Adjusting strain along [001] under uniaxial stress to reach a given volume per atom in MnNiI2Cl2 (Cm)

Task: find the strain along [001] under uniaxial stress at which the volume per atom of MnNiI2Cl2 (Cm) reaches 25.953 Å³, within 0.020 Å³. Calculations with rev-vdW-DF2 in VASP answer this. The available settings are limited to 0, +0.8, +1.6 and +2.4 %. No other values can be run.

At 0 %, the result is 25.724 Å³. The value is too low. Since stretching a crystal usually gives it more volume, the next run uses +1.6 %, which gives 25.911 Å³.

Continuing in the same direction to +2.4 % gives 26.014 Å³. Look at +1.6 % and +2.4 %. No other setting lies between them. The target of 25.953 Å³ falls between their results. But both results miss the tolerance. So the search ends with +1.6 % as the closest, at 25.911 Å³. Drawing a straight line between the two results gives about +1.93 %.